The aim is a minimum direct gap of 1.737 eV for MoS2 (single layer), within 0.020 eV. The biaxial strain in its plane required is searched for with LDA in CP2K. Calculations are available for -1.2, 0, +1.2 and +2.4 % only.

At 0 %, the first run yields 1.880 eV.

With the value too high and only one run available, the direction is unknown. A second run is therefore made at +1.2 %, giving 1.735 eV. With this, the tolerance is satisfied. In total, two runs were made.